### On the choice of pressure that gives Ti4IrW3Si8 (Pm) a desired lattice parameter c

We ask what pressure brings the lattice parameter c of Ti4IrW3Si8 (Pm) to 9.439 Å, allowing a deviation of 0.006 Å. The answer is sought through calculations with PBEsol in VASP 6.6.1. Only the settings 0, 4, 8 and 12 GPa are open to calculation, which means that the value in question has to be located within this fixed set.

Starting at 4 GPa, one obtains 9.523 Å. It is known that pressure usually shortens the lattice parameters. With the current value too high, this fixes the side on which the search must continue, and the run with 8 GPa returned 9.481 Å. Taking the last two results as lying on a straight line gives an estimate of about 12.0 GPa for the target. The closest setting available is 12 GPa, where the calculation gives 9.443 Å. With this value inside the tolerance, the search comes to an end.